Matching a required electron affinity within a set of films with (100) faces that contain arsenic

Aim: among 13 films with (100) faces that contain arsenic, find one with an electron affinity of 4.177 eV (tolerance 0.020 eV). Each candidate is calculated in turn with PBEsol, using VASP 6.6.1.

The candidates and their band gaps, known from earlier runs:

```
candidate	crystal structure	film	band gap (eV)
GaInAs2(100)	Pmn2_1	4.1 Å	1.7
AlGa2SbAs2(100)	Pmn2_1	4.1 Å	1.4
Al5Sb3As2(100)	I-4m2	8.5 Å	0.6
InBAsP(100)	Pmn2_1	7.4 Å	1.1
AlGa2As3(100)	Imm2	6.0 Å	0.2
AlIn2As3(100)	I-4m2	10.5 Å	0.7
Ga3AsP2(100)	Cmc2_1	11.6 Å	1.3
Al5SbAs4(100)	I-4m2	4.1 Å	1.3
Al2GaSb2As(100)	Imm2	8.5 Å	0.8
GaIn2As3(100)	Imm2	8.4 Å	0.9
LiBeAs(100)	P4/nmm	3.7 Å	1.4
AlIn4As3P2(100)	I-4m2	4.2 Å	1.6
Al5As3P2(100)	I-4m2	4.0 Å	1.9
```

In earlier results for films with (100) faces that contain arsenic, a smaller electron affinity was mostly found together with a larger band gap. This steers the choice.

1. First candidate: LiBeAs(100), electron affinity 2.505 eV.
2. Since the last result is too low, tried AlGa2As3(100) (a smaller band gap, 0.2 eV) and got 4.951 eV.
3. A straight line through the last two results puts the target at a band gap of about 0.6 eV. Nearest of those left is Al5Sb3As2(100), at 0.6 eV, and it gives 4.272 eV.
4. The last two results, joined by a straight line, meet the target at a band gap of about 0.7 eV. Of the remaining crystals, AlIn2As3(100) (0.7 eV) is closest. It gives 4.283 eV.
5. The result for AlIn2As3(100) runs counter to the rule and away from the target, which shows the band gap is not all that matters. The search goes on. Going to a larger band gap because the value is too high: Al2GaSb2As(100), band gap 0.8 eV, result 4.177 eV.

This crystal meets the target of 4.177 eV. Search ended after five runs.